## Which of the crystals of three elements has the wanted band gap

Among 16 crystals of three elements, one with a band gap of 3.0 eV is wanted. Results within 0.3 eV count as a match. The band gap comes from HSE06 calculations in VASP, done for one candidate after another. Before these calculations, all structures were relaxed with PBEsol. The mean atomic mass is already known for every candidate. It is listed in the table below.

| candidate | mean atomic mass (u) |
|---|---|
| MnPtSb (half-Heusler) | 124 |
| GeSnO4 (P6_3) | 43 |
| Ca3GeO (Imma) | 42 |
| Ge5SnN8 (R-3m) | 42 |
| TiSiO4 (P321) | 23 |
| Pt2IN (P-4m2) | 133 |
| Ce2SnO6 (P-3m1) | 55 |
| ZnGeO3 (C2/m) | 37 |
| GaPO4 (I-4) | 27 |
| Lu2Si2O7 (Fd-3m) | 47 |
| GaInTe2 (I4/mcm) | 110 |
| BiSbS3 (C2/m) | 85 |
| Si3Pb3N8 (R3) | 58 |
| NaLiBr2 (P4/mmm) | 47 |
| DyGa5Co (P4/mmm) | 81 |
| CuAg3S2 (Ibam) | 75 |

Earlier results for crystals of three elements show a trend. Those with a higher mean atomic mass mostly have a smaller band gap. We use this to guide the choice. The first candidate is GaPO4. Its band gap comes out as 6.8 eV. This result is too high. So the next candidate should have a higher mean atomic mass. I chose CuAg3S2, with a mean atomic mass of 75 u. It gives 1.7 eV. The last two results define a straight line. On this line, the target lies at a mean atomic mass of about 63 u. The next candidate is Si3Pb3N8, with 58 u. It gives 1.4 eV. Against the rule of thumb, Si3Pb3N8 moved the result away from the target. This shows that the mean atomic mass is not all that counts. The search is not finished yet. Since the value is too low, the search moves to a lower mean atomic mass. The next candidate is ZnGeO3, with 37 u. It gives 3.2 eV. The target of 3.0 eV is met within the tolerance. The search over crystals took four runs.